Here I looked for the strain along [001] under uniaxial stress that gives LuVO4 (I4_1/amd) a volume per atom of 12.81 Å³, allowing a deviation of 0.01 Å³. All runs used r2SCAN in the unnamed code. One thing to be aware of is that the setting cannot be varied freely. Runs are possible at -1.2, 0, +1.2 and +2.4 % and at no other values.

The first run, at 0 %, gives 12.75 Å³.
The current result is too low, and stretching a crystal usually gives it more volume. Putting those two together, the next setting to try was +1.2 %. It gave 12.81 Å³.
This is close enough to the target of 12.81 Å³, and the search ends after two runs.